# Finding a target mean nearest-neighbour distance among crystals of space group R-3m

We look for a mean nearest-neighbour distance of 2.3581 Å, within 0.0300 Å, among 10 crystals of space group R-3m. Each candidate is calculated in turn with r2SCAN in the unnamed code.

We already have the mean atomic mass for all candidates, as listed here.

| candidate | mean atomic mass (u) |
|---|---|
| InAgO2 | 63.7 |
| HfNb3O8 | 48.8 |
| CoAg | 83.4 |
| GdSiO | 67.1 |
| KDyTe2 | 114.2 |
| NdSiO | 62.8 |
| Pt4B | 158.2 |
| ZrTiN2 | 41.8 |
| AgPd | 107.1 |
| HfTi3O8 | 37.5 |

In previous results for crystals of space group R-3m, the mean nearest-neighbour distance is mostly larger when the mean atomic mass is higher. That trend guides which candidate to try.

First calculated: CoAg, giving 2.6871 Å. That is above the target, so the next candidate has a lower mean atomic mass: HfNb3O8, at 48.8 u. It gives 2.1309 Å. Through the last two results a straight line suggests a mean atomic mass near 62.9 u. NdSiO, at 62.8 u, is the nearest of the remaining candidates and gives 2.3527 Å. NdSiO comes out at 2.3527 Å, close enough to 2.3581 Å. In total three runs were needed.